**Selection of crystals of space group Pm-3m that contain oxygen by band gap**

Which of 9 crystals of space group Pm-3m that contain oxygen has a band gap of 4.993 eV, within a tolerance of 0.070 eV? To answer this, the band gap is computed for each candidate in turn with PBE0@PBE in GPAW. The calculations rest on crystal structures obtained beforehand by relaxation with PBEsol. The mean atomic mass of each candidate is already known and is listed in the following table.

| candidate | mean atomic mass (u) |
|---|---|
| Sr3MgO4 | 43.9 |
| SrMg3O4 | 28.1 |
| Mg3ZnO4 | 25.3 |
| CaZn3O4 | 37.5 |
| Ca4S3O | 34.1 |
| Li8Te3O | 37.9 |
| Li8TeO3 | 19.3 |
| Ca3ZnO4 | 31.2 |
| Ca4SO3 | 30.0 |

Prior results for crystals of space group Pm-3m that contain oxygen suggest that the band gap is mostly smaller where the mean atomic mass is higher, and the search makes use of this relation.

Starting with SrMg3O4, the calculated band gap amounts to 4.492 eV. This result is too low, so a crystal with a lower mean atomic mass is taken next: Mg3ZnO4, whose mean atomic mass is 25.3 u. It gives 4.948 eV. This crystal thus satisfies the condition of the search, which ends here.